Adjusting the biaxial strain in the (10-10) plane to set the density of SiGe9 (R3m)

In this section, the biaxial strain in the (10-10) plane was sought at which the density of SiGe9 (R3m) reached 5.06 g/cm³ to within 0.02 g/cm³. The runs were made with PET-MAD-S 1.6 in UPET 0.3.1. Only the settings -1.5, 0, +1.5 and +3 % were open to calculation.

Starting at 0 %, the calculation gave 5.00 g/cm³. The value obtained so far was too low. Since stretching a crystal usually lowers its density, the next run used -1.5 %, which gave 5.10 g/cm³. Although the target of 5.06 g/cm³ lay between the results of the adjacent settings -1.5 % and 0 %, neither result fell within the tolerance. -1.5 % came closest, giving 5.10 g/cm³. Interpolating linearly between the two results, the target would have been reached at about -0.9 %.